The question is at which pressure the maximum zone-centre phonon frequency without LO shift of B2AsN (P-4m2) reaches 855.2 cm⁻¹, within 1.0 cm⁻¹. Calculations with PBEsol in GPAW answer it. The permitted settings are 0, 3, 6 and 9 GPa. Runs at other settings are not possible.

The search starts at 9 GPa. The value there is 864.2 cm⁻¹.

The opening run used the extreme setting at one end. Its value lay above the target. The remaining candidates all lie on one side of it. Of these, 6 GPa comes next. It yields 855.6 cm⁻¹.

This lies within the tolerance, and the search ends.